Searching crystals that contain magnesium for a target volume per atom

The question is which of 13 crystals that contain magnesium has a volume per atom of 33.554 Å³. A tolerance of 0.800 Å³ is allowed. Each candidate is calculated one at a time with PET-MAD-S 1.6+D3(BJ) in UPET 0.3.1. The following table shows the mean atomic mass for each candidate. These values are known in advance.

```
candidate   structure  mean atomic mass (u)
Mg2BrCl3         P3m1                  39.1
MgH2           rutile                   8.8
MgZnPF          P-6m2                  34.9
Mg3Cd5Te8          Pm                 103.5
MgZnCl4          P2/m                  38.6
MgAu2SiS4      Pmn2_1                  71.8
MgZn4Se2S3        R3m                  54.0
MgTe             R-3m                  76.0
MgTi2O5          Cmcm                  25.0
Mg3Cd3TeS5       P31m                  58.2
Mg3SeS2            R3                  36.0
MgZnO2           Cmmm                  30.4
Mg3Te2S         I-4m2                  60.0
```

We limit the rule to crystals that contain magnesium. For these, earlier results show that a higher mean atomic mass mostly means a larger volume per atom. The next candidate is chosen accordingly.

We start with Mg3Cd3TeS5. The result is 25.044 Å³.

The result lies below the target. So we move to a higher mean atomic mass. MgTe, with 76.0 u, gives 32.318 Å³.

The value is too low. We choose Mg3Cd5Te8, whose mean atomic mass is higher, at 103.5 u. It returns 33.935 Å³.

This crystal meets the target of 33.554 Å³. The search stops here.